**Finding the strain along a shortest lattice vector under uniaxial stress that gives MoS2 (single layer) the electron affinity we want**

This example shows how to search for the strain along a shortest lattice vector under uniaxial stress that brings the electron affinity of MoS2 (single layer) to 4.212 eV, within 0.010 eV. Each run is a PBE calculation in Quantum ESPRESSO. You cannot pick any setting you like, though. A run can be carried out at -2, -1, 0, +1 and +2 % only.

We begin at 0 %, which gives 4.279 eV. This is above the target. To see which way to move, we need a second run, so we try -1 % and get 4.215 eV. That is close enough to the target of 4.212 eV, and we can stop.